We look for a crystal with a mean nearest-neighbour distance of 1.6464 Å, within 0.0300 Å. There are 13 crystals that contain boron to choose from. Each candidate is calculated on its own, with PBE in GPAW. Below is the mean atomic mass of each candidate. These values are already known.

| candidate | mean atomic mass (u) |
|---|---|
| Al2BSbAs2 (I-4m2) | 56.06 |
| RbB2C6 (Amm2) | 19.91 |
| Ba2HgB2O6 (R-3m) | 53.90 |
| ZrTaB2 (R-3m) | 73.45 |
| Li3HgB4C4 (P2/m) | 26.06 |
| LiBS2 (R3m) | 20.47 |
| Ti6AlBSb (P-6) | 49.64 |
| FeMoB8 (C2/m) | 23.83 |
| Fe3NiB4 (Pm) | 33.68 |
| B5As3N2 (Imm2) | 30.68 |
| Fe2NiPtB2 (Fmm2) | 64.51 |
| AlB5N6 (P3m1) | 13.76 |
| ReB4 (Immm) | 45.89 |

We use a trend from earlier results. In crystals that contain boron, a higher mean atomic mass usually comes with a larger mean nearest-neighbour distance. The first candidate is AlB5N6. The calculation gives 1.5812 Å. This falls short. We try RbB2C6, with a higher mean atomic mass of 19.91 u. It gives 1.6479 Å. This value is close enough to 1.6464 Å. We have found our crystal.